Here the question is at which strain along [100] under uniaxial stress the volume per atom of Al3Ga3Sb2As3P (Cm) comes to 24.455 Å³ (within 0.040 Å³). Calculations with r2SCAN in VASP provide the answer. Runs are available at -3, -1.5, 0, +1.5 and +3 % and at no other settings.

Beginning at 0 %, we find 24.281 Å³.

The value so far is too low. Since stretching a crystal usually gives it more volume, the next run moved to +1.5 %, which gave 24.480 Å³. With 24.480 Å³ at +1.5 %, the target of 24.455 Å³ is met. The search took two runs.